### The shear strain between [11-20] and [1-100] at which La2O3 (P-3m1) reaches a target mean nearest-neighbour distance

At which shear strain between [11-20] and [1-100] does La2O3 (P-3m1) have a mean nearest-neighbour distance of 2.4202 Å, within 0.0010 Å? We answer this question with r2SCANh calculations in VASP. The calculations are possible at 0, +1.8, +3.6 and +5.4 % and at no other setting.

The first run, at 0 %, gives 2.4324 Å.

I start at one end of the range, and the result is too high. This leaves settings on one side only. With +1.8 %, the value becomes 2.4274 Å.

The last two runs suggest, by a straight line, that the target lies at about +4.4 %. We therefore run at +3.6 %, the closest available choice, and get 2.4223 Å.

We keep the direction of the last step and go further, to +5.4 %, where we get 2.4175 Å.

The target of 2.4202 Å lies between the results for +3.6 % and +5.4 %, two neighbouring settings, but neither result falls within the tolerance. The closest is +3.6 %, with 2.4223 Å. A straight line between the two results reaches the target at about +4.4 %.